At which biaxial strain in the (001) plane does Ti3NbSi2Ge2 (Pmm2) have a mean nearest-neighbour distance of 2.7010 Å? A deviation of up to 0.0020 Å is accepted. The search uses r2SCAN calculations run in VASP 6.6.1. Calculations can be performed at -0.8, 0, +0.8 and +1.6 % and at no other setting.

A first run at +1.6 % gives 2.7171 Å. Status: the value is too high. Known relation: stretching a crystal usually moves its atoms apart. Next setting: +0.8 %. Result: 2.7023 Å. The target of 2.7010 Å is met within the tolerance. The search stops here.